# Going through crystals of four elements to match a maximum zone-centre phonon frequency without LO shift

We're looking through 13 crystals of four elements for a maximum zone-centre phonon frequency without LO shift of 605 cm⁻¹, with a tolerance of 20 cm⁻¹. The maximum zone-centre phonon frequency without LO shift of each candidate is calculated with SevenNet-l3i5 in SevenNet as we go. Already known for each candidate is its mean atomic mass, shown below.

```json
[
  {"candidate": "HfSnN2F2 (P-4m2)", "mean atomic mass (u)": 60.53},
  {"candidate": "ZrMo3CN3 (P3m1)", "mean atomic mass (u)": 54.14},
  {"candidate": "Li2Pd3SO8 (R-3m)", "mean atomic mass (u)": 35.23},
  {"candidate": "Al5Cu2Ag2Rh (Cm)", "mean atomic mass (u)": 58.07},
  {"candidate": "BaHfAl2O6 (P4/mmm)", "mean atomic mass (u)": 46.58},
  {"candidate": "PdIr3Si3Ge (Pm)", "mean atomic mass (u)": 105.00},
  {"candidate": "TiZnCS (R3m)", "mean atomic mass (u)": 39.33},
  {"candidate": "Zr2SnPbO6 (P4/mmm)", "mean atomic mass (u)": 60.44},
  {"candidate": "In2CdSiO6 (P-6m2)", "mean atomic mass (u)": 46.61},
  {"candidate": "Sr3FeWO7 (I4mm)", "mean atomic mass (u)": 51.21},
  {"candidate": "RbLaHf2S6 (P4/mmm)", "mean atomic mass (u)": 77.37},
  {"candidate": "Li4YNbO6 (C2)", "mean atomic mass (u)": 25.46},
  {"candidate": "MnFe2Ni5Pt4 (Pmmm)", "mean atomic mass (u)": 103.37}
]
```

Here is what guides the choice: among crystals of four elements, a higher mean atomic mass mostly goes with a lower maximum zone-centre phonon frequency without LO shift, going by earlier results.

Our first calculation is for TiZnCS, which comes to 757 cm⁻¹. That is too high, so a crystal with a higher mean atomic mass comes next: ZrMo3CN3, with a mean atomic mass of 54.14 u. It gives 603 cm⁻¹. So the search is over, since this crystal is the one being looked for.